This search concerned the strain along [001] under uniaxial stress needed for Zr2NbN3 (I4/mmm) to reach a volume per atom of 11.81 Å³, within 0.01 Å³. The volume per atom was calculated with PBE, using Quantum ESPRESSO 7.5. Only the settings 0, +0.5, +1 and +1.5 % were available for the runs.

The search began at 0 %, which gave 11.69 Å³.

The result up to this point had been too low. As stretching a crystal usually gives it more volume, +1 % lay on the side that should correct this, and it gave 11.77 Å³.

A straight line through the last two runs reached the target at about +1.50 %. The nearest available setting was +1.5 %, which gave 11.81 Å³.

This was within the tolerance, and the search ended there.